The task is to find which of 12 point defects in crystals that contain selenium has a change in volume per atom of −1.698 %, within 0.200 %. We calculate the change in volume per atom one candidate at a time with r2SCAN+D3(BJ) in VASP.

We already know the distance to the site's neighbours of each candidate from earlier calculations, listed here.

```
candidate   crystal structure                      defect  mean distance to neighbours (Å)
ZrPtTeSe3                P3m1  Sb-doped, cell of 24 atoms                           2.6330
InSe                 P6_3/mmc  Si-doped, cell of 32 atoms                           2.4258
HfSe2               CdI2 type  Bi-doped, cell of 27 atoms                           3.0034
Hf3SeS5                  P3m1   P-doped, cell of 36 atoms                           2.5231
TiPtTe2Se2                 Pm   P-doped, cell of 24 atoms                           2.4373
VSnSe2S2                P-3m1  Al-doped, cell of 24 atoms                           2.4223
ZrHf3Se8                 P2/m   S-doped, cell of 24 atoms                           2.5370
TiSn2Se6                P-3m1  As-doped, cell of 36 atoms                           2.7077
Zr2TiSe6                 C2/m  Ta-doped, cell of 27 atoms                           2.5915
Mo2TeSe2S                P3m1  Sb-doped, cell of 36 atoms                           2.7615
ZrSn2SeS5                P3m1  Bi-doped, cell of 36 atoms                           3.0220
MoSeS                  P6_3mc  Sb-doped, cell of 24 atoms                           2.7141
```

Among point defects in crystals that contain selenium, those with a larger distance to the site's neighbours mostly have a larger change in volume per atom, according to earlier results. We use this to choose the next candidate. We start with Sb-doped MoSeS, which gives 1.640 %. That is too high, so the next candidate has a smaller distance to the site's neighbours: Al-doped VSnSe2S2, at 2.4223 Å. It gives −5.246 %. Fitting a straight line to the last two points gives a distance to the site's neighbours of roughly 2.5726 Å. Of the remaining crystals, Ta-doped Zr2TiSe6 comes closest at 2.5915 Å. It yields −1.771 %. Ta-doped Zr2TiSe6 returns −1.771 % and meets the target, which closes the search after three runs.